**Finding a wanted density among crystals that contain aluminium**

Among 8 crystals that contain aluminium, I look for one with a density of 3.720 g/cm³, allowing 0.100 g/cm³ either way. Each candidate is calculated separately with r2SCAN in the unnamed code.

For every candidate I already know the mean atomic mass, as the following table shows.

| candidate | structure | mean atomic mass (u) |
|---|---|---|
| HfTiAl4 | F-43m | 56 |
| Y2AlIn5 | I4/mmm | 97 |
| AlGa2InAs4 | R3m | 73 |
| ZnAlCuSb2 | Pmmm | 80 |
| Al8CoNi3 | Pm-3m | 38 |
| Al7Ni | Fmmm | 31 |
| ScAl3N4 | P-43m | 23 |
| YAl2BiO6 | I-42m | 45 |

Within crystals that contain aluminium, the earlier data show that a higher mean atomic mass usually means a higher density. This guides which crystal I look at next.

The first candidate is ScAl3N4. Its density comes out as 3.317 g/cm³.

Since the value is too low, I choose a crystal with a higher mean atomic mass, namely Al8CoNi3 at 38 u. Its result is 4.188 g/cm³.

From the last two results, a straight line suggests a mean atomic mass near 30 u. I take Al7Ni, the nearest of those left at 31 u, and obtain 3.463 g/cm³.

If the results so far and the search rule are right, the wanted crystal has a mean atomic mass between 31 u and 38 u. I find no untried candidate in that range, so I end the search here. The closest I got was Al7Ni, at 3.463 g/cm³, against a target of 3.720 g/cm³.